Using VASP and PBE, the effective electron mass is calculated for candidates from a set of 10 crystals that contain aluminium, one at a time, until a value within 0.01 mₑ of 0.34 mₑ is found.

Table: band gap of each candidate, taken from earlier calculations.

```
candidate,structure,band gap (eV)
Al5BN6,R3,4.26
AlGaSbAs,I2_12_12_1,0.54
AlB2N3,Cmc2_1,4.23
Cs2Al2SO3,R-3m,3.48
YAlInN3,Imm2,1.20
AlIn3P4,Amm2,0.93
YAlGa2N4,P-42m,1.37
Al2GaSbN2,P2_1,0.63
Al2GaPN2,P2_1,2.58
Al7BN8,P3m1,3.92
```

For crystals that contain aluminium, earlier results indicate that band gap and effective electron mass mostly rise together: a larger band gap goes with a larger effective electron mass. This relation is used to select candidates. The search begins with YAlGa2N4, which gives 0.20 mₑ. Below target. Selecting a larger band gap: Al2GaPN2, band gap 2.58 eV, result 0.23 mₑ. Since the value falls short of the target, the search moves to a larger band gap. Al7BN8, at 3.92 eV, gives 0.36 mₑ. From a linear estimate, the target corresponds to a band gap near 3.71 eV. Cs2Al2SO3, with 3.48 eV, is the nearest remaining choice and gives 0.34 mₑ. This crystal is the one sought, and the search ends.